I looked for the pressure at which the lattice parameter c of CaMg2Bi2 (P-3m1) reaches 7.2592 Å, within 0.0100 Å, by calculating it with LDA in GPAW. Only 0, 1, 2 and 4 GPa can be used as settings.

Starting at 0 GPa, I obtain 7.4985 Å. The value so far is too high. Since pressure usually shortens the lattice parameters, I moved to 1 GPa, which gave 7.4296 Å. Drawing a straight line through the two most recent results puts the target at roughly 3.5 GPa. The nearest setting I can use is 4 GPa. It gives 7.2572 Å. The value is within the tolerance, so the search was complete after three runs.

The following table gives the complete sequence of runs described above.

| pressure (GPa) | c (Å) |
|---|---|
| 0 | 7.4985 |
| 1 | 7.4296 |
| 4 | 7.2572 |